Our goal here: a band gap of 0.17 eV for ZnSn5O6 (Pmm2), within 0.01 eV, by choosing the right strain along [010] under uniaxial stress. All runs are done with r2SCAN+D3(BJ) in VASP. Runs can only be done at the following settings: -2, -1, 0, +1 and +2 %.

The first run, at +2 %, gives 0.38 eV. The first run, at the outermost setting, gave a value that is too high. With that, the search can only move in one direction. Next comes +1 %, with a result of 0.31 eV. The linear estimate from the last two runs is about -1.0 %. At -1 %, the nearest available setting, we get 0.21 eV. Fitting a straight line to the last two points gives about -1.8 %. The closest setting we can use is -2 %, with a result of 0.17 eV. This is within the tolerance of the target, so the search stops here.